Which of 14 crystals that contain phosphorus has an estimated Vickers hardness of 4.3 GPa, within 0.3 GPa? We calculate the estimated Vickers hardness with PET-MAD-S 1.6 in UPET, one candidate at a time. The following table collects the volume per atom of the candidates, as obtained in earlier calculations.

| candidate | structure | volume per atom (Å³) |
|---|---|---|
| Al4SbAsP2 | Amm2 | 23.23 |
| GaBP2 | Cm | 15.47 |
| AlB3Sb2P2 | Amm2 | 16.70 |
| Al4GaP5 | I-4 | 20.47 |
| AlGa5As3P3 | Pm | 21.53 |
| AlGa5As3PN2 | Pm | 18.14 |
| GaInSbP | Pmm2 | 27.12 |
| Ga4SbAsP2 | Cm | 22.89 |
| Al5Sb4P | Imm2 | 27.48 |
| Al6As5P | Cm | 22.51 |
| Al7GaP8 | Pm | 20.56 |
| In3AsP2 | Imm2 | 26.59 |
| Al2Ga3Sb3P2 | Imm2 | 25.29 |
| AlGa3In2P6 | Cm | 22.05 |

Earlier results for crystals that contain phosphorus show that those with a larger volume per atom mostly have a lower estimated Vickers hardness, and we use this to guide the choice.

We start with Al6As5P, which gives 6.2 GPa. Because the last result is too high, the next choice is Al2Ga3Sb3P2, a crystal with a larger volume per atom (25.29 Å³). It gives 5.4 GPa. Since the result is above the target, the next candidate should have a larger volume per atom. We choose GaInSbP (27.12 Å³), which gives 4.5 GPa. That is within the tolerance, so the search ends with this crystal.